### Finding the biaxial strain in the (001) plane that gave AlRu (CsCl type) a set in-plane stress

Aim of this series: the biaxial strain in the (001) plane giving AlRu (CsCl type) an in-plane stress of 6.947 GPa within 0.800 GPa, found from runs with PBE in CP2K. Settings available for the runs: -2.4, -1.2, +1.2 and +2.4 %. Nothing in between could be run.

Started at -2.4 %. Result: -8.369 GPa. Result too low. Because more stretching needs more tensile stress, the search moved to +1.2 %, which returned 3.774 GPa. A straight line through the last two runs reached the target at about +2.1 %. The nearest available setting was +2.4 %, which gave 7.307 GPa. This result was close enough to the target of 6.947 GPa, within the tolerance, and the search was finished.